**The minimum direct gap of crystals that contain niobium: selecting a candidate with a desired value**

Among 12 crystals that contain niobium, a crystal is sought with a minimum direct gap of 2.909 eV, within a tolerance of 0.070 eV. The minimum direct gap of each candidate is calculated in turn with PBE+D3(BJ), using GPAW. Previous calculations supply the following values of the formation energy for the candidates.

| candidate | structure | formation energy (eV/atom) |
|---|---|---|
| NbReWS6 | Cm | -0.999 |
| Nb2O5 | Pmmn | -2.666 |
| KNbCl6 | F-43m | -1.594 |
| LaNbBr2N2 | Pmm2 | -1.362 |
| NbSbCl8 | Cmmm | -1.055 |
| NbBiC2 | R3m | 0.764 |
| NbCl4 | C2/m | -1.415 |
| ScNbCl8 | P2 | -1.689 |
| NbSbF8 | Cmmm | -2.654 |
| NbAsO4 | Pmn2_1 | -1.912 |
| NaLiNb2Br12 | Pc | -1.269 |
| NbSeSBr2 | P-1 | -0.965 |

Earlier results for crystals that contain niobium show that those with a higher formation energy mostly have a smaller minimum direct gap, and this guides the choice of candidates.

NbCl4 is calculated first and gives 1.013 eV.

Since the value falls short of the target, the next candidate should have a lower formation energy. The choice falls on Nb2O5 (-2.666 eV/atom), which gives 2.949 eV.

With this value, the crystal meets the target of 2.909 eV and the search is complete after two runs.